## Tuning the volume per atom of Ni3PtSi4 (Pm) by biaxial strain in the (010) plane

At which biaxial strain in the (010) plane does the volume per atom of Ni3PtSi4 (Pm) reach 13.153 Å³, within 0.020 Å³? PBE calculations in VASP 6.6.1 answer this. Only -1.2, 0, +1.2 and +2.4 % are available as settings for the runs.

We start at 0 % and obtain 13.034 Å³. So far the result is too low, and stretching a crystal usually gives it more volume. The search therefore moves to +1.2 % and obtains 13.160 Å³. The result is close enough to 13.153 Å³, and the search ends here.